The aim is to find, among 12 crystals of four elements, one with an effective hole mass of 0.20 mₑ (tolerance 0.05 mₑ). Each candidate is calculated in turn with PBEsol in SIESTA.

Known band gaps from earlier calculations, per candidate:

| candidate | band gap (eV) |
|---|---|
| Al2GaIn3N6 (Cm) | 0.767 |
| La2ScAlO6 (I4/m) | 3.460 |
| MgCd3Se2S2 (Cmm2) | 1.282 |
| Y4MgZnS8 (F-43m) | 1.021 |
| ZnCd5SeS5 (P3m1) | 0.896 |
| Ga2BAs2P (Imm2) | 0.331 |
| AlGaIn2Se4 (Pm) | 0.584 |
| VTl3SeS3 (R3m) | 1.518 |
| LaYAl2O6 (P4/mmm) | 3.074 |
| AlGaInN3 (Cm) | 1.312 |
| ScInCdO4 (R3m) | 1.229 |
| KHf2BiO6 (I-42m) | 2.132 |

For crystals of four elements, previous results show a trend: larger band gap, mostly larger effective hole mass. The choice of candidates follows it.

1. Starting with Y4MgZnS8, the effective hole mass comes out as 0.55 mₑ.
2. Too high. Moving to a smaller band gap, I ran AlGaIn2Se4 (band gap 0.584 eV) and got 0.29 mₑ.
3. Linear estimate from the last two points: band gap about 0.433 eV. Nearest candidate left: Ga2BAs2P at 0.331 eV. Result: 0.18 mₑ.

Ga2BAs2P meets the target with 0.18 mₑ, after three runs.